For AlBN2 (P3m1) we set out to find the share of Al replaced by Ga at which its band gap reaches 4.014 eV, within 0.070 eV, by calculation with LAK in VASP. The calculations could only be carried out at 0, 33.3, 66.7 and 100 %, so the answer has to be read from these settings.

We began at 66.7 % and obtained 4.679 eV.

That was higher than wanted, but one run could not show which way to go, so we probed at 100 % as well and found 3.994 eV.

Since this is within the tolerance, the search was complete.